On the strain along [0001] under uniaxial stress required for a given volume per atom in Mg2ZnO3 (P-3m1)

At which strain along [0001] under uniaxial stress does the volume per atom of Mg2ZnO3 (P-3m1) reach 9.534 Å³, within 0.008 Å³? This was determined by PBEsol calculations in SIESTA 5.4.2. The available settings are limited to -1.6, -0.8, 0, +0.8 and +1.6 %.

The value obtained at 0 %, the starting point, is 9.552 Å³. So far the value is too high. It is known that stretching a crystal usually gives it more volume. The search therefore continues with -1.6 %, and the result is 9.475 Å³. With the target bracketed by -1.6 % and 0 %, a run at -0.8 %, between the two, gives 9.512 Å³. The target of 9.534 Å³ lies between the results for -0.8 % and 0 %, which are neighbouring settings, but neither result falls within the tolerance. The closer of the two is 0 %, with 9.552 Å³. Linear interpolation between the two results places the target at about -0.36 %.